## Finding a crystal with a given minimum direct gap among crystals of four elements

The task: find one of 9 crystals of four elements whose minimum direct gap is 3.355 eV, within 0.040 eV. We calculate candidates one by one with vdW-DF-C09 in SIESTA. Before these calculations we relax all structures with r2SCAN+D3(BJ). For all candidates the mean atomic mass is known in advance. Here it is:

<table>
<tr><th>candidate</th><th>structure</th><th>mean atomic mass (u)</th></tr>
<tr><td>Mg2In2Te2Se3</td><td>P-3m1</td><td>86</td></tr>
<tr><td>Y2Bi2Te3Se3</td><td>Cm</td><td>122</td></tr>
<tr><td>ZrHf2TiS8</td><td>P2/m</td><td>63</td></tr>
<tr><td>TaReMo2S8</td><td>Pmm2</td><td>68</td></tr>
<tr><td>SnH4N2F2</td><td>C2/m</td><td>21</td></tr>
<tr><td>Al8Te2Se3S3</td><td>Cm</td><td>50</td></tr>
<tr><td>GaIn5Te3Se3</td><td>Cm</td><td>105</td></tr>
<tr><td>CdSnTeSe</td><td>R3m</td><td>109</td></tr>
<tr><td>Mg2In2Te2S3</td><td>P-3m1</td><td>70</td></tr>
</table>

For crystals of four elements, earlier results link the two properties: when the mean atomic mass is higher, the minimum direct gap is mostly smaller. We choose candidates with this in mind.

TaReMo2S8 goes first. It gives 1.428 eV. This is too low. So we pick a crystal with a lower mean atomic mass: SnH4N2F2, with 21 u. It gives 3.350 eV. So this crystal is the one we want. The search ends.